**Matching a required Fermi velocity of ZrH2 (I4/mmm) through the strain along [100] under uniaxial stress**

Using PBEsol in the unnamed code, we searched for the strain along [100] under uniaxial stress at which the Fermi velocity of ZrH2 (I4/mmm) came to 4.416 ×10⁵ m/s, within 0.050 ×10⁵ m/s. The only settings at which runs could be carried out were -3.6, -2.4, -1.2 and 0 %.

A first run was made at -1.2 %. It gave 4.306 ×10⁵ m/s. The value was below the target. Since one run could not show the direction, a second run was made at 0 %, which gave 4.548 ×10⁵ m/s. No setting met the tolerance. Neighbouring settings -1.2 % and 0 % gave results on either side of 4.416 ×10⁵ m/s, yet both were too far from it. Of the two, -1.2 % came closest with 4.306 ×10⁵ m/s. Interpolating linearly between them gave an estimate of about -0.7 %.